The mean nearest-neighbour distance of ZnSiN2 (P3m1) should come to 1.7914 Å, within 0.0007 Å. Calculations in GPAW with PBE show at which pressure this happens. Runs are possible only at 0, 1.5, 3, 4.5 and 6 GPa.

A run at 0 GPa opens the search with 1.7950 Å. The current result is too high. It is known that pressure usually brings the atoms closer together. This points to 3 GPa, which gives 1.7876 Å. A straight line through the last two runs reaches the target near 1.5 GPa. The nearest available setting is 1.5 GPa, which gives 1.7912 Å. The result is close enough to the target of 1.7914 Å. The search stops here.